In this example we want to find the biaxial strain in the (001) plane at which the minimum direct gap of SiC7 (P-43m) comes to 2.36 eV, within 0.03 eV. We answer this with calculations using PBEsol in VASP 6.6.1. Only 0, +0.8, +1.6 and +2.4 % are available as settings for the runs, and any answer must be chosen from among them.

Our first calculation, at 0 %, yields 2.74 eV. Since the first run sat at the edge of the available settings and its value was too high, all remaining candidates lie on one side. Of these, +0.8 % comes next, and it gives 2.54 eV. The last two runs define a straight line that crosses the target at around +1.52 %. At +1.6 %, the closest setting to that, the result is 2.36 eV. That result is close enough to the target, 2.36 eV, and the search ends after three runs.